**Strain along [0001] under uniaxial stress and the volume per atom of FeB2 (P6/mmm)**

The target was a volume per atom of 7.326 Å³, within 0.008 Å³, for FeB2 (P6/mmm), to be reached by choosing the strain along [0001] under uniaxial stress. The calculations were done with CHGNet 0.3.0 in the chgnet package. The calculations could be set up only at the following settings: -2.4, -1.2, 0, +1.2 and +2.4 %.

The starting point was 0 %, where the value came out as 7.290 Å³.

At this point the result was too low. It is known that stretching a crystal usually gives it more volume, so the search moved to +2.4 %. This gave 7.358 Å³.

From the last two runs, a linear estimate placed the target near +1.3 %. The closest setting that could be used was +1.2 %, where the value was 7.329 Å³.

That value was close enough to 7.326 Å³, and the search stopped there, having taken three runs.